The question is at which shear strain between [11-20] and [0001] the minimum direct gap of ZnS (R3m) reaches 2.023 eV, within 0.004 eV. I answer it with PBE calculations in VASP. Keep in mind that the setup allows 0, +1.5, +3 and +4.5 % and nothing else.

I start at 0 % and get 2.043 eV.

The first run was made at an extreme of the available settings, and the value obtained was too high. Only the settings on one side therefore remain, and +1.5 % is taken next. It gives 2.026 eV. It falls within the tolerance, which ends the search after two runs.